### Finding a crystal with a given density of states near the Fermi level among crystals of space group P6_3/mmc that contain nickel

Among 11 crystals of space group P6_3/mmc that contain nickel, the one with a density of states near the Fermi level of 0.669 states/eV per atom is to be found, to within 0.008 states/eV per atom. The candidates are calculated one at a time in FLEUR MaX-R8.1 with WC. For the relaxation of the crystal structures, which was done before these calculations, r2SCAN had been used.

The following table lists the mean atomic mass of each candidate, which is already known.

\begin{tabular}{lr}
\hline
candidate & mean atomic mass (u) \\
\hline
ZrInNi2 & 80.86 \\
Ni3Sb & 74.46 \\
ZrNi2Sb & 82.59 \\
HfNi2Sb & 104.41 \\
NbNi3 & 67.25 \\
Ni2Si & 48.49 \\
Ni3Ge & 62.18 \\
Ni3Si & 51.04 \\
Ni3Sn & 73.70 \\
ZrNi2Sn & 81.83 \\
ZrAlNi2 & 58.90 \\
\hline
\end{tabular}

From earlier results it is known that, for crystals of space group P6_3/mmc that contain nickel, the density of states near the Fermi level is mostly higher when the mean atomic mass is higher. This rule, which is limited to crystals of space group P6_3/mmc that contain nickel, is followed here. First, Ni3Sn is calculated, and a value of 0.605 states/eV per atom is found. The value is too low. The next candidate is therefore ZrNi2Sn, whose mean atomic mass of 81.83 u is higher, and 0.698 states/eV per atom is found for it. A linear estimate from the last two results gives a mean atomic mass of about 79.29 u for the target. Among those left, ZrInNi2 is nearest with 80.86 u. It gives 0.671 states/eV per atom. This result lies within the tolerance, and the search among the crystals is stopped here after three runs.